The biaxial strain in the (001) plane that gives Sr2HfRuO6 (C2/m) a chosen strain normal to the plane

For Sr2HfRuO6 (C2/m), the strain normal to the plane depends on biaxial strain in the (001) plane. The aim is a value of -1.35 %, within 0.20 %. The calculations are done with MACE-MPA-0 in MACE. The settings at which a calculation may be performed are restricted to -2, -1, +1 and +2 %.

At -2 %, the first run yields 1.94 %. So far the result was too high. It is known that a crystal that is stretched in a plane usually gets thinner across it. That pointed to -1 % as the next setting. The run gave 0.96 %. A linear estimate from the last two runs points to about +1.4 %. The run at +1 % is the nearest possible. Its value is -0.95 %. The value moved toward the target. It did not reach it. A run at +2 %, further in the same direction, gives -1.90 %. Between +1 % and +2 % there is no other setting. The target, -1.35 %, falls between their results. Neither is close enough. The best result is -0.95 %, from +1 %. Interpolating linearly gives an estimate of about +1.4 %.